## Picking one of the crystals of four elements by its transverse speed of sound

The target is a transverse speed of sound of 2.83 km/s, with a tolerance of 0.06 km/s. There are 14 crystals of four elements to choose from. We calculate them one at a time, with MACE-MPA-0 in MACE 0.3.16.

The next table shows one known value per candidate. It is the mean nearest-neighbour distance, taken from earlier calculations.

```
candidate    structure  mean nearest-neighbour distance (Å)
ZrTiV2O8            P1                               1.8873
CoNiPtSi6         I4mm                               2.3517
Be2Al3GaO8          Pm                               1.7239
NaNdTa2O6        Fm-3m                               2.1738
TaVBe2Ga2        P-6m2                               2.3649
Al4Sb3As3P4        R3m                               2.4813
Ca2ZnCdO4           Cm                               2.1286
NaSrIn3P4        P-43m                               2.6660
CoNi2RuGe4          Pm                               2.3902
MgGa4CdO8          R3m                               1.9747
TaW3Si4Ge4          Cm                               2.6462
Mn2CdFe4Ge        R-3m                               2.4307
TiTaNb5N7           Cm                               2.1511
Al4Ni2PtIr        Pmm2                               2.5149
```

Earlier results for crystals of four elements show a trend. Those with a larger mean nearest-neighbour distance mostly have a lower transverse speed of sound. We use this to guide our choice.

Our first choice is Mn2CdFe4Ge. For it we obtain 2.16 km/s.

This falls short of the target. Next we look for a smaller mean nearest-neighbour distance. We take NaNdTa2O6, whose mean nearest-neighbour distance is 2.1738 Å. It yields 2.79 km/s.

So this crystal matches the target of 2.83 km/s. We can stop the search now.